The question is at which biaxial strain in its plane the film height of In4Se3S (single layer) reaches 5.27 Å, within 0.01 Å. I approached it with PET-OMAD-S calculations in UPET 0.3.1. Runs are possible at 0, +1, +2 and +4 % and at no other settings.

At 0 %, the calculation gives 5.36 Å. Since the starting point was an extreme setting and the result was too high, the search can only move in one direction. The next candidate is +2 %, and it yields 5.28 Å. With the result inside the tolerance, the search stops at this point.